The target is a lattice parameter c of 4.476 Å ± 0.004 Å for Si4SnC5 (I-4). The pressure is varied, and each setting is evaluated with PBEsol in GPAW. Only the settings 0, 3, 6 and 12 GPa can be used for the runs.

The search was started at 0 GPa, where a value of 4.499 Å was obtained. It is known that pressure usually shortens the lattice parameters. Because the current value is too high, 6 GPa was chosen next, and it yielded 4.458 Å. A straight line through the last two runs reaches the target at about 3.4 GPa. The nearest available setting, 3 GPa, gave 4.478 Å. This is within the tolerance of the target, and the search was ended after three runs.